# Target volume per atom for Ga4SbAs3 (Cm): search over strain along [001] under uniaxial stress

The strain along [001] under uniaxial stress is sought at which Ga4SbAs3 (Cm) has a volume per atom of 25.62 Å³, to within 0.03 Å³. The volume per atom is calculated with GFN1-xTB using tblite 0.8.0. Runs can be performed at -1.5, 0, +1.5 and +3 %, and at no other setting.

Run 1 is made at 0 % and gives 25.28 Å³. It is known that stretching a crystal usually gives it more volume. As the value was too low, the search moved to +1.5 %, and the result was 25.46 Å³.

The linear estimate from the last two runs is about +2.8 %. The run is made at +3 %, the nearest available setting, and gives 25.64 Å³. This meets the target within the tolerance. In total, three runs were needed.